Among 11 crystals of three elements, which one has a maximum zone-centre phonon frequency without LO shift of 516 cm⁻¹ (within 10 cm⁻¹)? We compute candidates singly with PBEsol in the unnamed plane-wave code.

From earlier calculations we already know the mean nearest-neighbour distance of every candidate. The table collects these values.

| candidate | structure | mean nearest-neighbour distance (Å) |
|---|---|---|
| Hf2NbN | Cmmm | 2.1821 |
| Ti2NbAl5 | P4/mmm | 2.7633 |
| TiSn3O8 | I-42m | 1.9628 |
| Si5Ge6Pb | C2 | 2.4171 |
| YAlN2 | P4/mmm | 2.2767 |
| LuCrO3 | Pnma | 2.0103 |
| Zr2CN | P4/mmm | 2.3054 |
| Zn2GeO3 | P3m1 | 1.9896 |
| In6AsP5 | P3m1 | 2.5505 |
| TiVSi2 | P4/mmm | 2.4635 |
| CaCuAs | P6_3/mmc | 2.6181 |

We let earlier results guide the choice: for crystals of three elements, the maximum zone-centre phonon frequency without LO shift is mostly lower where the mean nearest-neighbour distance is larger. We start with Ti2NbAl5, which gives 338 cm⁻¹. The value lies below the target, so the next candidate has a smaller mean nearest-neighbour distance: TiVSi2 at 2.4635 Å, giving 443 cm⁻¹. Fitting a straight line to the last two results places the target at a mean nearest-neighbour distance of about 2.2551 Å. YAlN2, at 2.2767 Å, is the closest of those left, and its result is 609 cm⁻¹. A straight line through the last two results places the target at a mean nearest-neighbour distance of about 2.3814 Å. Among the remaining candidates, Si5Ge6Pb comes nearest, with 2.4171 Å, and gives 400 cm⁻¹. A linear estimate from the last two results suggests a mean nearest-neighbour distance of roughly 2.3392 Å. The closest remaining candidate is Zr2CN (2.3054 Å), which yields 521 cm⁻¹. With this the target 516 cm⁻¹ is reached, and this crystal is our answer. The search uses five runs.